The task is to find the pressure that gives PbClF (P4/nmm) a lattice parameter c of 7.201 Å. The result may differ from the target by 0.009 Å. Each run uses r2SCAN in GPAW 26.7.0. Calculations are available only at 0, 1, 2 and 4 GPa.

The first setting tried is 0 GPa. The calculation gives 7.267 Å. The last value was too high. It is known that pressure usually shortens the lattice parameters. We therefore try 1 GPa. With this setting the result is 7.198 Å. The result falls inside the tolerance. The search is complete.